**Searching films that contain aluminium for a chosen electron affinity**

The aim was to find, among 14 films that contain aluminium, one whose electron affinity is 4.4 eV to within 0.1 eV, calculating candidates one after another with HSEsol in VASP. We took structures that had already been relaxed with r2SCAN.

For each candidate the band gap is already known from earlier calculations:

| candidate | crystal structure | film | band gap (eV) |
|---|---|---|---|
| AlGa2In2P5(11-20) | R3m | 7.9 Å | 1.97 |
| Al3In2P5(11-20) | R3m | 4.0 Å | 2.79 |
| AlBN2(11-20) | P3m1 | 5.7 Å | 3.58 |
| Al3AsPN(11-20) | P3m1 | 5.5 Å | 1.37 |
| AlGeP(11-20) | P3m1 | 3.9 Å | 1.62 |
| ScAl2InN4(11-20) | P3m1 | 8.3 Å | 2.50 |
| Al4InSb4P(100) | I-4 | 9.6 Å | 0.88 |
| Y2ScAlO6(11-20) | P-6m2 | 3.5 Å | 4.99 |
| AlAs(110) | zinc blende | 8.0 Å | 1.82 |
| Al4GaSb5(11-20) | R3m | 8.7 Å | 1.32 |
| AlIn2As3(100) | I-4m2 | 4.2 Å | 2.23 |
| AlGa4P5(11-20) | R3m | 7.7 Å | 1.90 |
| Al3As2P(11-20) | P3m1 | 4.0 Å | 2.82 |
| AlInAs2(11-20) | P3m1 | 4.1 Å | 2.55 |

In earlier results for films that contain aluminium, the electron affinity was mostly smaller where the band gap was larger. The search uses this as a guide.

The search began with AlAs(110), with a result of 4.1 eV.

Since the result is too low, we chose Al3AsPN(11-20), whose band gap is smaller at 1.37 eV, and obtained 4.4 eV.

This lies within the tolerance around the target of 4.4 eV, so this crystal is the one sought, found after two runs.